**Finding the thickness of a film with (010) faces that gives Pb2O3 (Cmcm) a chosen electron affinity**

At what thickness of a film with (010) faces does the electron affinity of Pb2O3 (Cmcm) reach 4.07 eV, within 0.02 eV? Calculations with PBEsol in GPAW 26.7.0 answer this. Only 5.5, 11.1, 16.6 and 22.2 Å are open to calculation.

The first run, at 16.6 Å, gives 4.16 eV. The result lies above the target. Which way to move is not yet clear, so a second run follows at 11.1 Å. It gives 4.07 eV. This is within the tolerance. The search ends.